# Finding the pressure that gives Si2Ge3Sn2C (R3m) the wanted lattice parameter a

Problem: at which pressure does the lattice parameter a of Si2Ge3Sn2C (R3m) reach 3.94 Å, to within 0.01 Å? We answer this with PET-OMat-S calculations in UPET. Keep in mind that calculations are available only at 0, 1, 2 and 3 GPa, so the answer has to be one of these settings.

The first run, at 0 GPa, gives 3.97 Å. So far the result is too high. Recall that pressure usually shortens the lattice parameters. Following that, we try 2 GPa next and obtain 3.92 Å. The linear estimate through the last two runs is about 1.2 GPa. At 1 GPa, the nearest setting available, the result is 3.94 Å. This meets the target of 3.94 Å within the tolerance, so no further runs are needed.